At which share of O replaced by N does the density of states near the Fermi level of NbCrO4 (I-4m2) come to 0.19 states/eV per atom, within 0.01 states/eV per atom? This is determined below with PBEsol in VASP 6.6.1. The settings considered here are restricted to 0, 5, 12.5 and 25 %.

An initial run is made at 25 % and results in 0.43 states/eV per atom. The first calculation used the setting at one end of the range and gave a value above the target. The search was accordingly restricted to the remaining side, where 5 % yielded 0.29 states/eV per atom.

The last step went in the right direction but not far enough, so 0 % is tried next. It gives 0.19 states/eV per atom. This lies within the tolerance, and the search was concluded after three runs.

All runs described above are listed in the table below in the order in which they were performed.

```
share replaced (%)  DOS within 0.4 eV of the Fermi level (states/eV per atom)
25                                                                       0.43
5                                                                        0.29
0                                                                        0.19
```